The aim here is to find the strain along [0001] under uniaxial stress at which the mean nearest-neighbour distance of TiSiC2 (R3m) equals 1.929 Å to within 0.001 Å. The calculations use PET-OMAD-S as implemented in UPET. Calculations are available only at -1.6, -0.8, 0, +0.8 and +1.6 %.

The search starts at 0 %, where the result is 1.933 Å.

It is known that stretching a crystal usually moves its atoms apart. Given a result that is too high, the search continued with -0.8 %, which gave 1.929 Å.

This lies within the tolerance, and the search ends after two runs.